This study seeks the biaxial strain in the (0001) plane that brings the phonon-limited hole mobility at 300 K in the strained plane of BN (P-6m2) to 151.5 cm²/(V s), within 2.0 cm²/(V s), by means of rev-vdW-DF2 calculations with Quantum ESPRESSO. The mobility also draws on other calculations: HSE06 bands from VASP, and GGA electron–phonon couplings from Quantum ESPRESSO. The available runs are restricted to settings of -0.8, 0, +0.8 and +1.6 %.

The search starts at 0 % and returns 134.6 cm²/(V s).

The value lies below the target. To establish the direction of change, a second run at -0.8 % is made, giving 150.7 cm²/(V s). The value thus meets the target of 151.5 cm²/(V s) within the stated tolerance, and the search ends here after two runs.